Using LDA in SIESTA, we searched for the biaxial strain in the (001) plane at which the volume per atom of GaSb (zinc blende) came to 27.94 Å³, within 0.04 Å³. Calculations could be done only for the settings -2.4, -1.6, -0.8 and 0 %, and no values between or beyond these were available.

The search began at 0 %, with a result of 28.19 Å³. At this point the value was too high. From physics, stretching a crystal usually gives it more volume. Following this, −0.8 % was run next and gave 27.94 Å³. The result was within the tolerance, and the search ended here after two runs.